**Searching crystals of space group P2/m for a target Debye temperature**

We searched 9 crystals of space group P2/m for one with a Debye temperature of 405 K, within 10 K. Each candidate was calculated in turn with PET-MAD-S 1.6 in UPET 0.3.1. We list below the mean nearest-neighbour distance of each candidate. The values come from earlier calculations.

```
candidate   mean nearest-neighbour distance (Å)
Na2LiAs3S6                                2.519
Na2LiBi3S6                                2.720
TiTaMo2                                   2.726
Na2LiSb3S6                                2.652
NbMo5                                     2.720
TiTa2NbC4                                 2.210
Zr2TiMoN4                                 2.186
Ru3WO8                                    1.931
Ti8CN3                                    2.080
```

The choice of candidates followed a trend from earlier results for crystals of space group P2/m. In these, the Debye temperature mostly falls as the mean nearest-neighbour distance rises.

1. The first calculation, for Zr2TiMoN4, gives 626 K.
2. To lower the result, we chose Na2LiSb3S6, whose mean nearest-neighbour distance is larger (2.652 Å). This gives 344 K.
3. A linear estimate places the target near a mean nearest-neighbour distance of 2.551 Å. The closest remaining candidate is Na2LiAs3S6, with 2.519 Å, which gives 404 K.

It is therefore the crystal we were looking for. The search took three runs.